**Tuning the mean nearest-neighbour distance of HgSe (P3_221) through the biaxial strain in the (11-20) plane**

Using r2SCAN+D3(BJ)-ATM in the unnamed plane-wave code, we determine the biaxial strain in the (11-20) plane at which HgSe (P3_221) attains a mean nearest-neighbour distance of 2.508 Å, to within 0.001 Å. We compute this quantity only at -1.5, 0, +1.5 and +3 %.

We start at 0 % and obtain 2.515 Å. This lies above the target, and one point cannot show how the value changes, so a second run follows at +3 %. It gives 2.507 Å. This result lies within the tolerance, and the search ends. An interpolation between the calculated points reaches 2.508 Å exactly at about +2.63 %.